**Searching crystals that contain arsenic for a wanted minimum direct gap**

The task is to find which of 11 crystals that contain arsenic has a minimum direct gap of 2.23 eV, within 0.07 eV. For this, the minimum direct gap of one candidate after another is calculated with r2SCAN, using VASP 6.6.1. A different method, PBE, had been used to relax the crystal structures before these calculations were made. Before the search is started, the mean atomic mass is known for every candidate, as shown below.

| candidate | mean atomic mass (u) |
|---|---|
| GaInAsP (P3m1) | 72.61 |
| AlIn2AsP2 (Imm2) | 65.58 |
| Mg2AsI (R3m) | 62.61 |
| Al4InAs2P3 (R3m) | 46.55 |
| Al5GaAs6 (Cm) | 54.51 |
| Mg2AsCl (R3m) | 39.75 |
| KAs4ClO6 (P6/mmm) | 39.19 |
| Ga7As3P4 (R3m) | 59.77 |
| Al5As4P (Imm2) | 46.56 |
| Al3Ga2As3P2 (Imm2) | 50.71 |
| Ga4As3P (P-43m) | 66.83 |

Earlier results for crystals that contain arsenic show that those with a higher mean atomic mass mostly have a smaller minimum direct gap. This is used to guide the choice of the next candidate.

The first candidate is AlIn2AsP2, for which a minimum direct gap of 1.33 eV is obtained. A lower mean atomic mass should bring the value up, so Al5GaAs6 is chosen, with 54.51 u. Its result is 1.51 eV. This result is too low, so a crystal with a lower mean atomic mass is chosen next: Al4InAs2P3, whose mean atomic mass is 46.55 u. It gives 2.20 eV. With this crystal the target is reached, so no further candidates need to be calculated.